Finding the share of Te replaced by As that gives BiSbTe2S (sheet) a target film height

The film height of BiSbTe2S (sheet) depends on the share of Te replaced by As. Which share of Te replaced by As gives 7.19 Å, within 0.01 Å? CHGNet 0.3.0+D3(BJ) calculations in the chgnet package are used to find out. Runs are available only at 0, 7.14, 12.5 and 25 %.

At 0 %, the first run gives 7.10 Å. The first run used the setting at the end of the range, and its value was too low. Only settings on one side remain. The next run uses 7.14 % and gives 7.19 Å. That is close enough to 7.19 Å. Search done after two runs.